**Target volume per atom for Li2Si (R-3m): a search over strain along [0001] under uniaxial stress**

The question addressed is which strain along [0001] under uniaxial stress gives Li2Si (R-3m) a volume per atom of 16.91 Å³ to within 0.02 Å³. The answer comes from a series of PBE calculations in SIESTA. Calculations are limited to a fixed set of settings, namely -3, -2, -1 and 0 %.

At 0 %, the starting point, the result is 17.03 Å³. The value obtained so far is too high. Because stretching a crystal usually gives it more volume, the search moves to -2 %, which gives 16.76 Å³. Following a straight line through the previous two runs, the target should lie near -0.9 %. The nearest setting that can be used is -1 %, and it yields 16.90 Å³. The value is close enough to the target, and the workflow ends the search at this point.